**Target band gap: a search among crystals that contain oxygen**

Candidates: 12 crystals that contain oxygen. Wanted: a band gap of 4.47 eV, tolerance 0.10 eV. The band gap is computed candidate by candidate with revPBE+D3(BJ) in CP2K 2026.2. Structures come from an earlier relaxation with r2SCAN. Already available for all candidates: the mean atomic mass.

<table>
<tr><th>candidate</th><th>mean atomic mass (u)</th></tr>
<tr><td>CaAl2SnO6 (R32)</td><td>31</td></tr>
<tr><td>Na2CO3 (C2/m)</td><td>18</td></tr>
<tr><td>Al2PO5 (P-1)</td><td>21</td></tr>
<tr><td>AlIn3P2O10 (P1)</td><td>37</td></tr>
<tr><td>Mg2ZnHgO4 (Amm2)</td><td>47</td></tr>
<tr><td>SrAl2SnO6 (I-42m)</td><td>36</td></tr>
<tr><td>Al3InP2O10 (P1)</td><td>26</td></tr>
<tr><td>AlInPO5 (P1)</td><td>32</td></tr>
<tr><td>In2PO5 (P-1)</td><td>43</td></tr>
<tr><td>Al2SnPbO6 (I-42m)</td><td>48</td></tr>
<tr><td>AlInO3 (Cm)</td><td>38</td></tr>
<tr><td>KAg2AsO4 (I-42m)</td><td>49</td></tr>
</table>

Known trend for crystals that contain oxygen: as mean atomic mass rises, band gap mostly falls. The choice of candidates follows this.

Starting candidate: In2PO5, with 2.31 eV. The value is too low, so the search moves to a lower mean atomic mass. Al3InP2O10 has 26 u, and its result is 3.72 eV. Too low. So the next pick has a lower mean atomic mass. Al2PO5, with 21 u, gives 3.72 eV. The result is below the target. Na2CO3 has a lower mean atomic mass (18 u) and is tried next. It gives 4.48 eV. This is the crystal that was looked for. The search ends here.